# Finding the volume per atom at which SrTe (rock salt) reaches a target pressure

Which volume per atom gives SrTe (rock salt) a pressure of 0.2 GPa? We accept results within 0.3 GPa. The calculations use the unnamed code with PBEsol. The choice is limited to 33.855, 34.012, 34.675, 35.993, 37.791 and 39.308 Å³. A run at a setting in between is not possible.

The first run, at 39.308 Å³, gives -2.6 GPa.

So far the result is too low. Because a smaller volume means a higher pressure, the next setting is 37.791 Å³. It gives -1.5 GPa.

By a straight line through the last two runs, the target lies near 35.45 Å³. The nearest setting is 35.993 Å³. It yields 0.1 GPa.

The result lies within the tolerance of the target value. We stop.